**Finding the biaxial strain in the (110) plane that gives NiSb3 (Im-3) the volume per atom we want**

Our task is to find the biaxial strain in the (110) plane at which NiSb3 (Im-3) has a volume per atom of 24.65 Å³, within 0.02 Å³. We shall do this by running PBE calculations in the unnamed code. Runs are possible at -1.5, -1, -0.5 and 0 %, and at no other settings in between or beyond these.

The first run, at -1 %, gives 24.50 Å³. So far the value is too low. Since stretching a crystal usually gives it more volume, the next setting to try is -0.5 %, which gives 24.64 Å³. That falls within the tolerance, and the search is complete.